Finding the biaxial strain in the (0001) plane that gives Pt3Se4S2 (R3) a chosen mean nearest-neighbour distance

At which biaxial strain in the (0001) plane does the mean nearest-neighbour distance of Pt3Se4S2 (R3) reach 2.4825 Å, within 0.0020 Å? This section answers the question with PBE+D3(BJ) calculations in the unnamed code. The runs can only be made at the following settings: -2, -1, 0, +1 and +2 %.

As a starting point, we take +1 %. The result is 2.4724 Å.

We know that stretching a crystal usually moves its atoms apart. With the current value too low, this points to +2 % as the next setting, which gives 2.4817 Å.

This is within the tolerance, so the search ends after two runs.